**Finding the strain along [110] under uniaxial stress at which BeTe (zinc blende) has a desired density**

The aim was to find the strain along [110] under uniaxial stress at which BeTe (zinc blende) attained a density of 5.08 g/cm³ within 0.01 g/cm³. Calculations were performed with PET-MAD-S 1.6 in UPET 0.3.1. Only the settings -2.4, -1.2, 0, +1.2 and +2.4 % were available for the calculations.

The first run, at 0 %, gave 5.01 g/cm³. The next step followed from the fact that stretching a crystal usually lowers its density. Given that the value so far was too low, −1.2 % was evaluated and produced 5.04 g/cm³. A straight line through the last two runs reached the target at about −2.8 %. The nearest available setting, −2.4 %, gave 5.08 g/cm³. This met the target of 5.08 g/cm³ within the tolerance, completing the search after three runs.